My goal was to find, among 10 crystals of space group I-4m2, one whose maximum zone-centre phonon frequency without LO shift comes to 317.48 cm⁻¹ within 20.00 cm⁻¹. I ran MACE-MPA-0 calculations in MACE 0.3.16 for one candidate at a time. From earlier calculations, the bulk modulus of each candidate is already known:

```
candidate  bulk modulus (GPa)
BaCoPtAs2                53.9
SnSbO4                  126.4
TaInSi2O8               212.9
CaNiCuP2                 88.3
SmGa2FeNi                73.6
Si4SnC5                 195.2
ZrCoNiSi2               174.9
In3SbN2                  67.3
WMoB2                   417.3
Mg3Te2S                  42.3
```

I chose with one rule in mind: for crystals of space group I-4m2, earlier results show the bulk modulus and the maximum zone-centre phonon frequency without LO shift mostly rise together, so a higher bulk modulus points to a higher maximum zone-centre phonon frequency without LO shift.

First up was BaCoPtAs2, at 188.52 cm⁻¹. Too low. Next I took CaNiCuP2, whose bulk modulus is higher (88.3 GPa), and got 313.50 cm⁻¹. So this is the crystal I was looking for, and I stopped after two runs.